Which of these 15 crystals that contain indium has a band gap of 1.094 eV, give or take 0.040 eV? One candidate at a time, PBE+D3(BJ) calculations in GPAW 26.7.0 answer that.

The table below lists the mean nearest-neighbour distance of each candidate, as known from earlier calculations.

| candidate | structure | mean nearest-neighbour distance (Å) |
|---|---|---|
| AlGa2In9Se12 | P31m | 2.60 |
| InTlSe3 | R3m | 2.75 |
| Ga7InSe8 | P3m1 | 2.49 |
| AlGa2InTe4 | P3m1 | 2.64 |
| ScIn2Bi2As | P-6m2 | 2.74 |
| In2AgAu2 | P3m1 | 2.95 |
| ScIn2AsP2 | P-6m2 | 2.56 |
| GaIn3Te4 | P3m1 | 2.75 |
| InS | NiAs type | 2.81 |
| In2NCl | Pmn2_1 | 2.22 |
| ScInSe3 | P3m1 | 2.60 |
| LiInSe2 | P3m1 | 2.51 |
| InCuCl4 | P2/m | 2.53 |
| GaInBi2 | P-4m2 | 2.80 |
| AlGa2InS6 | Cm | 2.33 |

To pick the next candidate, it helps that earlier results for crystals that contain indium show the band gap mostly falling as the mean nearest-neighbour distance rises: a larger mean nearest-neighbour distance tends to mean a smaller band gap.

A first run on InCuCl4 yields 0.514 eV. Since the result is below the target, I picked In2NCl, with a smaller mean nearest-neighbour distance of 2.22 Å, and got 1.088 eV. It falls within the tolerance, so the crystal has been found.